**Memo: share of Ga replaced by Sn needed to reach a target lattice parameter c for Ga3Pt2 (P-3m1)**

To find the share of Ga replaced by Sn that brings the lattice parameter c of Ga3Pt2 (P-3m1) to 5.225 Å (within 0.004 Å), a series of PBEsol calculations was run in GPAW. Runs are available only at 0, 5.56, 11.11 and 16.67 %.

First, at 16.67 %: 5.302 Å. The first run used the setting at one end of the range, and its value came out too high. Only settings on one side remain, so 11.11 % is next. It gives 5.280 Å. The last step went the right way but not far enough, so 5.56 %, further on, is next. It gives 5.271 Å. The trend is right but the step was too small, so 0 % was tried next, giving 5.223 Å. Since this is within tolerance, the search ends after four runs. For reference, interpolation gives about 0.23 % as the setting for exactly 5.225 Å.